Biaxial strain in the (001) plane needed for a chosen maximum zone-centre phonon frequency without LO shift in ZrN (rock salt)

This search finds the biaxial strain in the (001) plane for which the maximum zone-centre phonon frequency without LO shift of ZrN (rock salt) equals 531 cm⁻¹ within 4 cm⁻¹. Calculations: PBEsol, Quantum ESPRESSO. The available settings are -3, -2, -1 and 0 %. No other settings can be run.

First run: 0 %, giving 501 cm⁻¹. After a first run at the end of the range that came out too low, only one direction is left. −2 % gives 558 cm⁻¹. A straight line through the last two points gives about −1.1 %. The nearest available setting is −1 %. It yields 529 cm⁻¹. The result meets the tolerance. We stop here.